We run the unnamed code with PBEsol at several values of the isotropic strain until the minimum direct gap of MoS2 (P6_3/mmc) lies within 0.01 eV of 1.56 eV. Runs are possible only at 0, +0.6, +1.2, +1.8 and +2.4 %, and the search therefore stays within this set.

We start at 0 % and obtain 1.79 eV. With the first setting at the edge of the range and its value too high, the search has only one direction to go. It proceeds to +1.2 %, which gives 1.67 eV.

From a linear estimate through the last two points, the target lies at about +2.30 %. At the nearest setting, +2.4 %, we find 1.56 eV. The result meets the target of 1.56 eV within the tolerance, so the search stops here.